Screening of crystals of space group R-3m for mean nearest-neighbour distance

Among 13 crystals of space group R-3m, a crystal is sought whose mean nearest-neighbour distance equals 2.237 Å, within 0.040 Å. Each candidate is calculated in turn with r2SCAN in the unnamed plane-wave code.

Known values of the mean atomic mass for all candidates appear in the table below.

```
candidate   mean atomic mass (u)
CdPbTe2                      144
LiBiO2                        62
HfNiSi4                       58
KTe2Se6                       85
GeSb2Te4                     118
La2PN                         81
YAgO2                         57
ScAgO2                        46
Ba2N                          96
Y2Si                          69
Ga13Ge2                       70
LaAgO2                        70
Zr2AlRh4Sb                    93
```

Earlier results for crystals of space group R-3m show that those with a higher mean atomic mass mostly have a larger mean nearest-neighbour distance, and this guides the choice.

As a starting point, YAgO2 is calculated, giving a mean nearest-neighbour distance of 2.113 Å. Since the result falls short of the target, the next candidate is Y2Si, with a higher mean atomic mass of 69 u. Its result is 2.844 Å. According to a linear estimate from the last two results, the target corresponds to a mean atomic mass of about 59 u. The nearest remaining candidate is HfNiSi4, at 58 u, which yields 2.370 Å. The search ended without a match. Based on the results gathered and the rule that guided the search, the wanted crystal was expected to have a mean atomic mass between 57 u and 58 u, yet none of the untried candidates fell within that range. The closest result was that of YAgO2, at 2.113 Å.